At which pressure does the volume per atom of PdPtGe2 (Pmn2_1) reach 16.12 Å³, within 0.04 Å³? Calculations with PBE in GPAW 26.7.0 answer this. The available settings are limited to 0, 2.5, 5 and 7.5 GPa.

A first calculation at 0 GPa yields 16.70 Å³. It is known that pressure lowers the volume per atom. The value so far being too high, 2.5 GPa was chosen next and gave 16.41 Å³.

A linear estimate from the last two results puts the target near 5.0 GPa. The closest setting is 5 GPa, which gives 16.14 Å³. This is within the tolerance. The search ends after three runs.